It is to be found which of 13 crystals of space group R-3m reaches a c-axis Drude plasma energy of 9.7 eV to within 0.2 eV. For this, r2SCAN calculations in the unnamed code are run on one candidate at a time.

Earlier calculations provide the Fermi velocity of every candidate, as shown below.

```
candidate  mean Fermi velocity (×10⁵ m/s)
Al2AsP                                6.9
VMoC2                                 5.2
Ti2AlN                                3.5
Hf2AlN                                5.5
IrRu                                  7.2
PdRuO2                                2.9
TiVC2                                 4.3
Ca2N                                  5.2
SrSi2                                 4.2
TiNbC2                                6.5
Lu                                    2.7
Ti2CO                                 4.7
Zr2AlN                                4.9
```

For crystals of space group R-3m, it is known from earlier results that a higher Fermi velocity mostly goes with a higher c-axis Drude plasma energy. Candidates are chosen with this in mind.

A first calculation was made for TiNbC2, giving 6.0 eV. The value is too low. The search moves to a higher Fermi velocity. For IrRu, with 7.2 ×10⁵ m/s, the result is 9.7 eV. This is the crystal that was looked for, and no further candidates are examined. In total, two runs were required.